The question is which of 13 films that contain oxygen has an ionisation energy of 5.018 eV, within 0.200 eV. The ionisation energy was calculated for one candidate at a time, with PBE+D3(BJ) in VASP. These values refer to structures relaxed beforehand with PBEsol.

The band gap of each candidate is known from earlier calculations and is listed below.

| candidate | crystal structure | film | band gap (eV) |
|---|---|---|---|
| SnO2(001) | rutile | 4.8 Å | 0.499 |
| InGaZnO4(11-20) | R3m | 8.3 Å | 1.435 |
| MgZnGe3O8(100) | – | 10 Å, Zn at the surface | 3.135 |
| Li2AlGaO4(010) | C2/m | 5.7 Å | 3.087 |
| CO2(0001) | P3_121 | 4.6 Å | 5.484 |
| AlInO3(10-10) | P6_3/mmc | 8.5 Å | 1.430 |
| ZnO(001) | rock salt | 12.8 Å | 0.825 |
| Bi2SO2(101) | I4/mmm | 3.6 Å | 1.865 |
| Ba2PbO4(001) | I4/mmm | 19.9 Å | 1.373 |
| SiO2(0001) | P3_221 | 9.1 Å | 3.750 |
| La2SO2(11-20) | P-3m1 | 8.0 Å | 2.560 |
| SrMgO2(001) | Pnma | 10.8 Å | 2.884 |
| CaMgO2(10-10) | R-3m | 5.5 Å | 2.154 |

The choice of the next candidate is guided by earlier results for films that contain oxygen, in which a larger band gap mostly coincided with a higher ionisation energy.

For the first candidate, CO2(0001), the ionisation energy comes out as 9.251 eV. The value is too high. Moving to a smaller band gap, the next candidate was Bi2SO2(101), with 1.865 eV, and it gave 5.134 eV. With this result, the crystal sought has been found, after two runs.